Selection among crystals that contain strontium by formation energy

Which of 12 crystals that contain strontium has a formation energy of −0.66 eV/atom, within 0.10 eV/atom? Candidates were calculated one after another with PBEsol in the unnamed code.

The mean atomic mass of each candidate is already known and listed below.

| candidate | structure | mean atomic mass (u) |
|---|---|---|
| Sr5Re5Si6 | Cm | 96.1 |
| SrSiAs | R3 | 63.5 |
| BaSrZn2S2O2 | Amm2 | 56.5 |
| SrCaHf2O6 | P4/mmm | 58.1 |
| BaSrZrTiO6 | F-43m | 46.0 |
| SrZr2PbO6 | I-42m | 57.3 |
| BaSrTiNbO6 | P4/nmm | 46.2 |
| SrHfTiPbO6 | Pmm2 | 61.7 |
| SrRuSe3 | Imma | 85.1 |
| BaSr2Pt3Sb3 | R32 | 140.3 |
| BaSrMn2F12 | R-3m | 35.2 |
| SrSi2 | CdI2 type | 47.9 |

In earlier results for crystals that contain strontium, those with a higher mean atomic mass were mostly found to have a higher formation energy, and the candidates were selected accordingly.

1. For SrHfTiPbO6, the first candidate, the calculated formation energy is −2.89 eV/atom.
2. The result falls short of the target. Moving to a higher mean atomic mass, we calculated Sr5Re5Si6 (96.1 u) and obtained 0.11 eV/atom.
3. From the last two results, a straight line meets the target at a mean atomic mass of roughly 87.3 u. Among those left, SrRuSe3 is nearest with 85.1 u, and its result is −0.71 eV/atom.

With this result within the tolerance, the crystal meets the target of −0.66 eV/atom, and no further candidates were examined.